This memo tracks a search: for GaP (zinc blende), what share of P replaced by N brings the volume per atom to 16.134 Å³ within 0.500 Å³? Each run uses optB88-vdW in SIESTA. For this study, runs are limited to 0, 25, 50, 75 and 100 %, with nothing in between.

The first run, at 100 %, gives 11.874 Å³. The starting run used an end-of-range setting, and the result undershot. Only one side is left to try, so 50 % comes next, with a result of 16.301 Å³. Good enough: it is inside the tolerance band around 16.134 Å³, so no further runs are needed. An interpolation between the runs gives about 51.9 % as the setting for exactly 16.134 Å³.